TiN (rock salt): setting the density of states near the Fermi level by thickness of a film with (110) faces

At which thickness of a film with (110) faces does the density of states near the Fermi level of TiN (rock salt) reach 0.551 states/eV per atom, within 0.006 states/eV per atom? Calculations with PBE in VASP answer this. At settings other than 4.5, 6, 7.5 and 9 Å, no runs can be done.

With 9 Å as the starting point, the value is 0.405 states/eV per atom.

With the first run at a limit of the range and its value too low, the remaining choices all lie on one side. The run at 6 Å yields 0.555 states/eV per atom.

This falls within the tolerance, so the search for 0.551 states/eV per atom ends with two runs.